Search over biaxial strain in the (0001) plane for LaAuGe (P6_3mc), target strain normal to the plane 1.031 % within 0.200 %, using r2SCAN in VASP 6.6.1. Runs are possible only at -1.5, -0.75, +0.75 and +1.5 %.

The first setting, -1.5 %, gives 2.150 %.

The value is too high. Since a crystal that is stretched in a plane usually gets thinner across it, the next setting is +0.75 %, which gives -0.902 %.

The last two points, joined by a straight line, give about -0.68 %. Closest available is -0.75 %, giving 1.137 %.

This is within tolerance, and the search ends after three runs.